The task is to find the biaxial strain in the (110) plane at which MnGa4 (Im-3m) has a density of 6.53 g/cm³, to within 0.01 g/cm³. Each run uses PBEsol in VASP. Runs can only be done at -1, 0, +1 and +2 %. Nothing in between is available.

The search begins at 0 %, with a result of 6.62 g/cm³.

We know that stretching a crystal usually lowers its density. With the value so far too high, the next setting to try is +2 %. It gives 6.44 g/cm³.

From a linear estimate through the last two points, the target lies near +1.0 %. The closest available setting, +1 %, yields 6.53 g/cm³.

This lies within the tolerance, and the search ends.